Biaxial strain in the (001) plane as a control on the density of SiGe7 (Cmm2)

We ask at which biaxial strain in the (001) plane the density of SiGe7 (Cmm2) reaches 4.616 g/cm³, within 0.010 g/cm³, and answer with PET-OMat-S calculations in UPET. The answer has to come from a fixed set of settings, because runs are possible only at -1, 0, +1 and +2 %.

At -1 %, our first run yields 4.835 g/cm³.

The last value is too high, and stretching a crystal usually lowers its density. So we step to 0 %, where the calculation returns 4.760 g/cm³.

The last two runs, joined by a straight line, put the target at about +1.9 %. We take +2 % as the nearest setting and find 4.610 g/cm³.

We stop here: +2 % gives 4.610 g/cm³, close enough to 4.616 g/cm³, and the search takes three runs.